### Ca3Zr3Sn2C2 (P-4m2): adjusting biaxial strain in the (100) plane to obtain a required volume per atom

For Ca3Zr3Sn2C2 (P-4m2), the question is which biaxial strain in the (100) plane yields a volume per atom of 20.79 Å³, within 0.02 Å³. The answer is sought through SevenNet-0 calculations performed with SevenNet. Only the settings -1, -0.5, 0, +0.5 and +1 % are accessible to the calculations.

At 0 %, the initial calculation yields 21.04 Å³. At this stage the result is too high. It is known that stretching a crystal usually gives it more volume. The search therefore moves to −0.5 %, where the value is 20.92 Å³. On a linear estimate from the last two runs, about −1.04 % is required. The run at −1 %, closest to this, gives 20.80 Å³. The target is thereby reached within the tolerance, which ends the search after a total of three runs.

The table below lists all runs described above, in the order in which they were carried out.

```
strain (%)	volume per atom (Å³)
0	21.04
-0.5	20.92
-1	20.80
```